We want to find, among 14 crystals that contain tungsten, one whose mean nearest-neighbour distance is 2.4482 Å to within 0.0080 Å. Each candidate is calculated in turn with MACE-MPA-0+D3(BJ) in MACE 0.3.16. The following table lists the mean atomic mass of all candidates, which is already available.

| candidate | mean atomic mass (u) |
|---|---|
| W2Se3S (P2/m) | 106 |
| WMoTe2SeS (P3m1) | 108 |
| WSe2 (P6_3/mmc) | 114 |
| W4Se7S (P3m1) | 110 |
| NaNbWO6 (Imma) | 44 |
| WMoSe2S2 (Cm) | 84 |
| W2MoS6 (Cm) | 73 |
| W3MoTe4Se4 (Cm) | 123 |
| WMoTeS3 (Imm2) | 84 |
| W4Te3S5 (Cm) | 107 |
| W3MoTe8 (Pmm2) | 139 |
| W3MoTe3Se5 (Pm) | 119 |
| W3MoTeSe3S4 (Pm) | 95 |
| WMoSe2S2 (P-6m2) | 84 |

For crystals that contain tungsten, earlier results suggest that the mean atomic mass and the mean nearest-neighbour distance mostly rise together, so those with a higher mean atomic mass tend to have a larger mean nearest-neighbour distance. This guides the choice.

Starting with W2MoS6, the mean nearest-neighbour distance is 2.4061 Å. Because the result is too low, we choose WMoSe2S2 (Cm) next, whose mean atomic mass of 84 u is higher. Its value is 2.4460 Å. That matches the target of 2.4482 Å closely enough, and this crystal is the one the search was after.